**Selection by maximum zone-centre phonon frequency without LO shift within a set of crystals that contain tin**

The question is which of 13 crystals that contain tin has a maximum zone-centre phonon frequency without LO shift of 646.48 cm⁻¹, within 20.00 cm⁻¹. The maximum zone-centre phonon frequency without LO shift is calculated one candidate at a time with MACE-MPA-0 in MACE 0.3.16. Earlier calculations give the volume per atom for every candidate. The following table lists them.

```
candidate           structure  volume per atom (Å³)
MnFe5Ge2Sn2                Cm                 15.08
HfSnS4                     Cm                 25.74
SnSbO4                  I-4m2                 14.93
Si6Ge3SnC4                R3m                 14.75
Ag2AuSn                 P-6m2                 20.23
ZrSi2SnO8                  Pm                 10.40
NiSn                NiAs type                 17.66
Zn3SnO4                    Cm                 13.83
Ni3CuSn2                 Immm                 14.90
AlInSn2O6                  R3                 12.76
CaSn2PbO6               I-42m                 13.45
HfSnO3       cubic perovskite                 14.21
Ti2Sn3O10                Cmmm                 11.79
```

Within crystals that contain tin, the volumes per atom and maximum zone-centre phonon frequencies without LO shift from earlier results mostly move in opposite directions. A larger volume per atom thus points to a lower maximum zone-centre phonon frequency without LO shift. This guides which candidate is tried next. First, Ti2Sn3O10 is calculated. The result is 732.50 cm⁻¹. Too high, so we move to a larger volume per atom. The candidate is CaSn2PbO6, at 13.45 Å³. The calculation yields 689.01 cm⁻¹. From a linear estimate through the last two points, the target lies at a volume per atom of about 15.07 Å³. MnFe5Ge2Sn2, at 15.08 Å³, comes closest and returns 211.56 cm⁻¹. A straight line through the last two results puts the target at a volume per atom of about 13.60 Å³. Of the crystals left, Zn3SnO4 comes nearest with 13.83 Å³, and it gives 485.54 cm⁻¹. After four runs, the screening stops without a suitable crystal. The wanted volume per atom should lie between 13.45 Å³ and 13.83 Å³, given the results and the rule that guided the search. No candidate left to try falls inside this window. The nearest value came from CaSn2PbO6, with 689.01 cm⁻¹.